**Finding the strain along [010] under uniaxial stress at which NaY2ScS4 (C2/m) reaches a target uniaxial stress**

To find the strain along [010] under uniaxial stress at which the uniaxial stress of NaY2ScS4 (C2/m) is 1.6 GPa, within 0.3 GPa, I ran a series of calculations with PBE in the unnamed plane-wave code. Bear in mind that the calculations can be set up at -3, -1.5, +1.5 and +3 % and at no other settings.

The first setting was −1.5 %, with a result of −1.6 GPa. Since the value was too low and more stretching needs more tensile stress, the sensible next step was +3 %. It gave 3.0 GPa. From a linear estimate based on the last two runs, the target should lie near +1.6 %, so I went to the nearest available setting, +1.5 %, and got 1.5 GPa. Since this lies within the tolerance, the search was complete after three runs.